## Mean nearest-neighbour distance of GeC (Cm) as a function of strain along [010] under uniaxial stress, and where it meets the target

The question here is at which strain along [010] under uniaxial stress the mean nearest-neighbour distance of GeC (Cm) reaches 1.8647 Å, within 0.0009 Å. I answered it with PBE calculations in CP2K 2026.2. I should say that runs are possible at -1.2, 0, +1.2 and +2.4 % and at nothing in between.

The first setting tried was 0 %, and it gave 1.8672 Å.

Up to now the value is too high. It is known that stretching a crystal usually moves its atoms apart. Following that, the search moves on to -1.2 %, where the result is 1.8628 Å.

The search ends without a setting that meets the tolerance. The target of 1.8647 Å falls between the results for -1.2 % and 0 %, which are neighbours among the available settings, yet neither is close enough. The nearer one is -1.2 %, with 1.8628 Å, and a straight line between the two results reaches the target at about -0.7 %.